Here the task is to find, among 10 crystals that contain caesium, a crystal whose band gap is 4.39 eV, with a tolerance of 0.10 eV. Each candidate is calculated separately with PBEsol0, running VASP. The crystal structures had been relaxed beforehand with a different method, PBE.

The following table gives the mean atomic mass of the candidates, which is known beforehand.

| candidate | structure | mean atomic mass (u) |
|---|---|---|
| CsBiO2 | C2/c | 93.5 |
| Cs4SnS4 | P-43m | 86.5 |
| CsGeBr3 | cubic perovskite | 89.1 |
| CsSnBr3 | cubic perovskite | 98.3 |
| CsCu2I3 | Cmcm | 106.8 |
| CsMnF3 | cubic perovskite | 49.0 |
| CsCaBr3 | cubic perovskite | 82.5 |
| CsCu2Cl3 | Cmcm | 61.1 |
| CsCu2Br3 | Cmcm | 83.3 |
| CsPbBr3 | cubic perovskite | 116.0 |

Earlier results for crystals that contain caesium show that those with a higher mean atomic mass mostly have a smaller band gap. I use this to guide my choice.

I start with CsSnBr3, whose band gap comes out at 1.95 eV.

That is too low, so I turn to a crystal with a lower mean atomic mass: CsCu2Cl3, at 61.1 u. It gives 4.32 eV.

That meets the target 4.39 eV within the tolerance, so the search ends with this crystal.